**Search over shear strain between [100] and [010] for a target minimum direct gap in CdZnS2 (Cm)**

The aim is to find the shear strain between [100] and [010] that brings the minimum direct gap of CdZnS2 (Cm) to 1.417 eV, within 0.004 eV. We answer this with PBEsol in VASP. The available settings are limited to 0, +1.8, +3.6 and +5.4 %.

At 0 %, the first calculation yields 1.438 eV.

The result at the extreme setting exceeds the target, which leaves settings on a single side. Of these, +1.8 % is the next to run, and it returns 1.420 eV. The search therefore ends after two runs, since the result falls within the tolerance.